A crystal with a given longitudinal speed of sound among crystals that contain silicon

Goal: a longitudinal speed of sound of 5.15 km/s ± 0.07 km/s among 16 crystals that contain silicon. Candidates are calculated one by one (GFN1-xTB, tblite 0.8.0).

Earlier calculations give the volume per atom of each candidate:

```
candidate	structure	volume per atom (Å³)
Si3Ge2PbC2	Cmm2	17.277
Si2GeSn3	I-4m2	27.733
Si6GeSn5	Cm	26.270
Si2Ge2Sn	Cm	24.638
SiGe3Sn2	Cmc2_1	26.140
Si3Ge3SnC	R3m	20.332
SiC	P-6m2	11.663
Si2Ge7Sn	Imm2	24.488
Si4Ge7Sn3	R3m	25.113
Si5Ge6Sn	Pmm2	23.785
Si3Ge3PbC	P3m1	21.607
Si4GeSn3	P2	24.787
SiGe7Sn4	P3m1	26.665
Si5Sn2Pb	Cmm2	25.643
Si5Ge5Sn2	Cm	24.341
Si9Ge2Sn	Fmm2	24.182
```

Among crystals that contain silicon, a larger volume per atom has mostly gone with a lower longitudinal speed of sound in earlier results, and the choice follows this.

The first candidate is Si4GeSn3, with a longitudinal speed of sound of 4.67 km/s. Too low. Next is Si5Ge6Sn, whose volume per atom is smaller (23.785 Å³). Result: 5.52 km/s. A straight line through the last two results puts the target at a volume per atom of about 24.221 Å³. Nearest among those left is Si9Ge2Sn (24.182 Å³), which gives 6.27 km/s. The result for Si9Ge2Sn moved away from the target, against the rule of thumb, so volume per atom is not all that counts. The search continues. To come down, the search turns to a larger volume per atom: Si2Ge2Sn (volume per atom 24.638 Å³) yields 5.20 km/s. This crystal is therefore the answer, found after four runs.